Our goal was a density of 2.7 g/cm³, within 0.2 g/cm³, for KPb2 (cubic Laves). The question was which share of Pb replaced by P gave this, and we found out by calculation with PBE in Quantum ESPRESSO. We restricted ourselves to 0, 25, 50, 75 and 100 %, because no calculations could be carried out at any other setting.

At 25 %, the first calculation gave 6.2 g/cm³. That was too high. To learn which way the value changed, we ran a second calculation at 0 %, which gave 6.8 g/cm³. Because the last step went the wrong way, we turned around and tried 50 %. The result was 5.4 g/cm³. We had moved the right way but not far enough. The next run, further on at 75 %, gave 4.3 g/cm³. The last step went the right way but not far enough. We moved further, to 100 %, and got 2.7 g/cm³. That was close enough, and the search ended here.

The following table summarizes each run described above, from the first to the last.

| share replaced (%) | density (g/cm³) |
|---|---|
| 25 | 6.2 |
| 0 | 6.8 |
| 50 | 5.4 |
| 75 | 4.3 |
| 100 | 2.7 |